At which biaxial strain in the (010) plane does the band gap of LiCuS2 (Pnnm) come to 0.372 eV, within 0.005 eV? The following runs with PBEsol in VASP settle this. Runs are limited to -4.5, -3, -1.5 and 0 %, and no other setting can be chosen.

The first run, at 0 %, gives 0.341 eV.

With the first result too low and the first setting already at the edge of the range, there is only one direction left to search. Running −1.5 % next gives 0.373 eV.

Since this is close enough to 0.372 eV, within the tolerance, no further runs are needed. The search took two runs in total.

Interpolating between the runs, the value would be exactly 0.372 eV at about −1.45 %.